# Screening crystals that contain lithium for a chosen elastic constant C12

Which of 9 crystals that contain lithium has an elastic constant C12 of 13 GPa, within 1 GPa? I calculated the elastic constant C12 with PBE+D3(BJ) in GPAW, one candidate at a time.

Values of the volume per atom from earlier calculations are available for all candidates. They are listed here.

| candidate | volume per atom (Å³) |
|---|---|
| LiCl (rock salt) | 15.94 |
| Li5GaTeN2 (P4/mmm) | 15.13 |
| LiBr (rock salt) | 19.52 |
| Li2Be2SeC (P4mm) | 10.70 |
| LiBeP (P4/nmm) | 12.31 |
| LiAlI4 (P-4m2) | 33.25 |
| LiI (rock salt) | 25.21 |
| BaLiBi (P-62m) | 32.52 |
| Li2Be2CS (P4mm) | 9.86 |

I relied on a trend seen in earlier results for crystals that contain lithium: where the volume per atom is larger, the elastic constant C12 is mostly higher as well. My first calculation was for Li5GaTeN2. The result is 16 GPa. Too high, so I looked for a smaller volume per atom and took Li2Be2SeC (10.70 Å³). The result is 15 GPa. Since the result is too high, the next candidate has a smaller volume per atom. I chose Li2Be2CS (9.86 Å³), which gives 13 GPa. This crystal is the one I was looking for.